## Hf3SiO8 (P2/m): setting lattice parameter c by pressure

Search over pressure for Hf3SiO8 (P2/m). Target lattice parameter c: 9.37 Å ± 0.01 Å. Method SevenNet-0, program SevenNet. The available settings are 0, 4, 8 and 12 GPa, and no others can be run.

First run at 0 GPa gives 9.42 Å. Current result: too high. Because pressure usually shortens the lattice parameters, 4 GPa is the setting to try next. The run gives 9.37 Å. Close enough to the target of 9.37 Å. Search finished.